The aim here is to find the pressure at which Al6CoCu4Ru (P2/m) attains a lattice parameter b of 4.6481 Å, to within 0.0030 Å. The answer comes from calculations with PBEsol, run in VASP 6.6.1. Within this study, a crystal can be computed at 0, 1.5, 3, 4.5 and 6 GPa only.

The search begins at 0 GPa, where the result is 4.7022 Å.

It is well established that pressure usually shortens the lattice parameters. As the current result was too high, the setting 3 GPa was the sensible next choice, and it returned 4.6741 Å.

A linear estimate from the two most recent results points to roughly 5.8 GPa. The closest setting that can be used is 6 GPa, and it yields 4.6487 Å.

That is close enough to the target of 4.6481 Å, so the search stops after three runs.